Our target is a mean nearest-neighbour distance of 2.3432 Å for Si (diamond), within 0.0009 Å, and the setting to vary is the strain along [111] under uniaxial stress. Each run is a spline MEAM calculation in LAMMPS 22 Jul 2025. The choice is limited, as the calculations can be carried out only at -1.6, -0.8, 0, +0.8 and +1.6 %.

The opening run is made at 0 % and returns 2.3515 Å. At this point the value is too high. It is well established that stretching a crystal usually moves its atoms apart, so -1.6 % is the sensible next step. It gives 2.3356 Å. A linear estimate from the last two runs points to roughly -0.84 %, so the next run is at -0.8 %, the nearest available, giving 2.3434 Å. That is within the tolerance, so the search stops here.